Which of the crystals that contain selenium has the wanted formation energy

Using CP2K with LDA, we calculate the formation energy of 9 crystals that contain selenium one at a time, until one reaches −0.150 eV/atom within 0.020 eV/atom. We already know the mean atomic mass of each crystal, and the table gives these values.

```json
[
  {"candidate": "Sn3SeS2 (I4/mmm)", "mean atomic mass (u)": 83.20},
  {"candidate": "Zn4TeSeS2 (Cm)", "mean atomic mass (u)": 66.53},
  {"candidate": "TiSnSe4 (P-3m1)", "mean atomic mass (u)": 80.41},
  {"candidate": "Y2TeSe2 (I-4m2)", "mean atomic mass (u)": 92.67},
  {"candidate": "Cd6Te5Se (Cm)", "mean atomic mass (u)": 115.95},
  {"candidate": "MgZnSe2 (P3m1)", "mean atomic mass (u)": 61.91},
  {"candidate": "Al4Te2SeS (P31m)", "mean atomic mass (u)": 59.27},
  {"candidate": "HgSe (P3_121)", "mean atomic mass (u)": 139.78},
  {"candidate": "CdSnSeS (R3m)", "mean atomic mass (u)": 85.54}
]
```

Earlier results for crystals that contain selenium show that those with a higher mean atomic mass mostly have a higher formation energy. We use this to guide the choice of candidates.

The calculation for Zn4TeSeS2 comes first and gives −0.696 eV/atom. That lies below the target, so we look for a higher mean atomic mass. The choice is Y2TeSe2, whose mean atomic mass is 92.67 u, and the result is −1.493 eV/atom. For Y2TeSe2, the value went the wrong way, contrary to the rule of thumb. The mean atomic mass evidently does not decide everything, and the search goes on. We are below the target, and a crystal with a higher mean atomic mass comes next: HgSe, at 139.78 u. Its result is −0.139 eV/atom. The result lies within the tolerance, which makes this the crystal sought. No further candidates need to be checked.